Goal: find the biaxial strain in the (001) plane at which the density of Cu3Ag (Cu3Au type) equals 9.629 g/cm³ to within 0.010 g/cm³. Method: PBEsol calculations in VASP. Only the following settings can be used in a run: -2, -1, 0, +1 and +2 %.

Run 1 is at 0 % and gives 9.738 g/cm³. The next run uses +1 % and gives 9.680 g/cm³. This choice follows from two facts: the value so far is too high, and stretching a crystal usually lowers its density.

A linear estimate from the last two runs puts the target near +1.9 %. We use the closest available setting, +2 %. It gives 9.624 g/cm³. This is within the tolerance, so the search ends.